We searched for the biaxial strain in the (001) plane that gave Ba2ZrTiO6 (Amm2) a mean nearest-neighbour distance of 2.1526 Å, within 0.0020 Å. The calculations used PET-OMat-S in UPET. The available settings were -3, -1.5, 0, +1.5 and +3 %. No others could be used.

A first run at 0 % came out at 2.1442 Å. Stretching a crystal usually moves its atoms apart. The value so far was too low, so this fixed the side to search. We ran +3 % and obtained 2.1536 Å.

This lay within the tolerance of the target, so we stopped. Interpolating between the runs, exactly 2.1526 Å would have been reached at about +2.68 %.